Choosing the pressure for a wanted band gap of Ba2PbO4 (I4/mmm)

The band gap of Ba2PbO4 (I4/mmm) should come to 2.427 eV, within 0.030 eV. Runs with HSE06@PBE in GPAW search for the pressure that gives it. All crystal structures had been relaxed with another method, PBE, before these runs. We can run at 0, 5, 10, 15 and 20 GPa only.

At 0 GPa, the first run gives 2.349 eV. The opening run took the outermost setting and fell short of the target. This leaves a single direction open. Moving to 10 GPa gives 2.608 eV. The linear estimate from the last two runs is about 3.0 GPa, so the next run is at 5 GPa, the nearest setting: 2.474 eV. No setting meets the target 2.427 eV. The neighbouring settings 0 GPa and 5 GPa bracket it without either result falling within tolerance, and 5 GPa comes closest with 2.474 eV. Linear interpolation between them puts the target near 3.1 GPa.